Goal: find the pressure that gives Co2NiPdPt2 (C2/m) a lattice parameter c of 5.1982 Å, to within 0.0020 Å. Each run is an EAM calculation in LAMMPS. We can only run the calculations at 0, 1.5, 3 and 6 GPa.

A first calculation at 0 GPa returns 5.2241 Å. Because pressure usually shortens the lattice parameters, a result that is too high calls for a move toward 1.5 GPa. That run gives 5.2113 Å. A linear estimate from the last two runs points to about 3.0 GPa. We run the nearest setting, 3 GPa, and get 5.1986 Å. That is close enough to 5.1982 Å. The search stops after three runs.